Finding the thickness of a film with (101) faces that gives FeNi (P4/mmm) a wanted density of states near the Fermi level

For FeNi (P4/mmm), we look for the thickness of a film with (101) faces that brings the density of states near the Fermi level to 1.157 states/eV per atom, within 0.020 states/eV per atom. Each setting is calculated with PBE, using VASP. The available settings are 4.1, 8.2, 12.3 and 16.5 Å. Runs at other values are not possible.

The first run, at 8.2 Å, gives 0.924 states/eV per atom.

That is lower than wanted, but from one run the direction is unclear. A run at 4.1 Å gives 1.150 states/eV per atom. With this, the target 1.157 states/eV per atom is met within the tolerance. The search is complete.